Which of the 12 films that contain magnesium has an ionisation energy within 0.1 eV of 5.6 eV? I calculated the candidates in turn with PBEsol, using Quantum ESPRESSO. The band gap of each candidate is known from earlier calculations and is listed below.

| candidate | crystal structure | film | band gap (eV) |
|---|---|---|---|
| Mg2Sn(111) | antifluorite | 11.7 Å | 0.20 |
| MgSe(11-20) | wurtzite | 8.4 Å | 2.83 |
| MgTe(10-10) | wurtzite | 4.0 Å | 2.88 |
| Mg3Br4F2(100) | I4/mmm | 3.9 Å | 2.63 |
| Mg2ZnO3(001) | C2/m | 11.3 Å | 1.99 |
| MgZn2Cd2Te5(010) | Imm2 | 6.7 Å | 1.48 |
| Mg3Zn2O5(001) | Immm | 22.5 Å | 1.39 |
| CaMgSi(010) | – | 9 Å, Mg at the surface | 0.30 |
| MgZn2CdO4(010) | Cm | 8.3 Å | 1.33 |
| MgZn3Se2S2(11-20) | P3m1 | 3.9 Å | 3.01 |
| MgZn3S4(100) | Pmn2_1 | 5.7 Å | 2.87 |
| MgCdSe2(11-20) | R-3m | 7.9 Å | 0.55 |

Among films that contain magnesium, a larger band gap has generally gone together with a higher ionisation energy in earlier results. The selection here is guided accordingly.

Starting with MgZn3S4(100), the result is 6.2 eV. That is too high, so the next candidate should have a smaller band gap: Mg2ZnO3(001), at 1.99 eV. It gave 5.6 eV. This is the crystal in question, and the search ends after two runs.